Which biaxial strain in the (11-20) plane gives GaN (wurtzite) a mean nearest-neighbour distance of 1.954 Å? We accept results within 0.002 Å. The calculations use Quantum ESPRESSO 7.5 with PBEsol. The available settings are -1.5, 0, +1.5 and +3 %. Runs at any other setting are not possible.

We start at -1.5 %. The result is 1.931 Å. So far the result is too low. Because stretching a crystal usually moves its atoms apart, the next setting is 0 %. It gives 1.946 Å.

A straight line through the last two runs reaches the target at about +0.8 %. The nearest available setting is +1.5 %. It gives 1.955 Å. The result lies within the tolerance of the target value. We stop.